For 8 sheets that contain tantalum, the aim was to find one with an in-plane Young's modulus of 46.4 N/m, within 2.0 N/m. The in-plane Young's modulus was obtained one candidate at a time, with PET-OMAD-S in UPET.

The table below gives the mean nearest-neighbour distance for each candidate, as obtained in earlier calculations.

\begin{tabular}{lr}
\hline
candidate & mean nearest-neighbour distance (Å) \\
\hline
TaWTe3S & 2.5725 \\
Ta2SiTe2 & 2.6345 \\
TaSeS & 2.4994 \\
TaTe2 & 2.7839 \\
Ta2SiS2 & 2.4994 \\
TaWS4 & 2.4197 \\
TaNbW2S8 & 2.4168 \\
Ta2SiSe2 & 2.5493 \\
\hline
\end{tabular}

Among sheets that contain tantalum, earlier results indicate that the in-plane Young's modulus is mostly lower where the mean nearest-neighbour distance is larger. This served as a guide in the search.

First, TaSeS was calculated, with a result of 76.3 N/m. Too high a result was obtained, and the next candidate, Ta2SiTe2, was picked for its larger mean nearest-neighbour distance of 2.6345 Å. Its result is 92.2 N/m. For Ta2SiTe2, the result went the wrong way, which shows that the mean nearest-neighbour distance does not decide everything. The search was continued from there. To bring the result down, TaTe2 was taken next, as its mean nearest-neighbour distance of 2.7839 Å is larger. It gave 47.7 N/m. This lies within the tolerance, and the search was stopped after three runs, with this crystal as the result.